Goal: a lattice parameter b of 6.889 Å for Ta3NbO10 (Amm2), within 0.020 Å, by choice of share of Ta replaced by V. The runs are done with WC in SIESTA. Only the settings 0, 33.3, 66.7 and 100 % are available for runs.

At 0 %, the first calculation yields 7.127 Å. The first result, taken at an end of the range, was too high. This leaves only one direction open. Running with 66.7 % gives 6.881 Å.

This falls within the tolerance. The search is complete after two runs. The exact value 6.889 Å would lie at about 64.5 %, interpolating between the runs.